This section follows a search through 9 crystals that contain cadmium for a band gap of 0.6 eV, with a tolerance of 0.1 eV, where each candidate was calculated in turn with PBE in Quantum ESPRESSO 7.5. The geometries were taken from an earlier relaxation with PBEsol.

Each candidate's mean atomic mass, available before the search, appears in the table below.

\begin{tabular}{lrr}
\hline
candidate & structure & mean atomic mass (u) \\
\hline
CdPbSeS & Pmm2 & 107.7 \\
Mg3CdH2F6 & C2/m & 25.1 \\
CdPb3S4 & R-3m & 107.8 \\
ZnCd4Te3Se2 & Imm2 & 105.6 \\
GaCd2AgS4 & Pmn2\_1 & 66.3 \\
Cd2Hg6Te6SeS & R3m & 144.1 \\
HgCdTe2 & R3m & 142.1 \\
Zn2Cd2SeS3 & P3m1 & 66.3 \\
CdHgS2 & F-43m & 94.3 \\
\hline
\end{tabular}

The choice of candidates was guided by a trend seen earlier for crystals that contain cadmium: where the mean atomic mass is higher, the band gap is mostly smaller. For HgCdTe2, the first candidate, the calculated band gap is 0.0 eV. To raise the value, the search moves to a lower mean atomic mass and takes CdPbSeS (107.7 u), which gives 0.9 eV. From a straight line through the last two results, the target should lie at a mean atomic mass of about 119.2 u. Among the remaining crystals, CdPb3S4, at 107.8 u, is closest and gives 0.6 eV. This crystal meets the target within the tolerance and ends the search.